A crystal with a chosen band gap from among crystals that contain cadmium

We seek, among 10 crystals that contain cadmium, a crystal with a band gap of 1.74 eV to within 0.09 eV. Each candidate is calculated in turn with HSE06@PBE, using GPAW. The geometries on which these values rest were obtained earlier by relaxation with PBEsol.

What is known in advance is the mean atomic mass of each candidate, set out below.

| candidate | structure | mean atomic mass (u) |
|---|---|---|
| MgZnCdTe3 | P6_3mc | 97.5 |
| Ba3CdF8 | Pm | 56.4 |
| CdPbS2 | Pmmn | 95.9 |
| ZnGa4CdO8 | F-43m | 41.8 |
| ZnCdTeSe | Cm | 96.1 |
| Cs2CdHgCl6 | Fm-3m | 79.2 |
| CdAg6Cl8 | Fm-3m | 69.5 |
| Cd5PbTeSe2S3 | Cm | 95.9 |
| MgAl4CdS8 | F-43m | 35.8 |
| MgZn2CdO4 | P2/m | 41.4 |

Earlier results for crystals that contain cadmium show that those with a higher mean atomic mass mostly have a smaller band gap. This guides the choice among the candidates. The search starts with ZnGa4CdO8, and the result is 3.60 eV. As the last result is too high, we move to CdAg6Cl8, whose mean atomic mass is higher at 69.5 u, and obtain 2.54 eV. The value is above the target, and the next candidate is therefore CdPbS2, whose mean atomic mass of 95.9 u is higher. Its result is 1.27 eV. On a linear estimate from the last two results, the target corresponds to a mean atomic mass of roughly 86.1 u. The closest remaining candidate is Cs2CdHgCl6, at 79.2 u, which yields 1.74 eV. That agrees with 1.74 eV within the tolerance, so this crystal is the one we were looking for.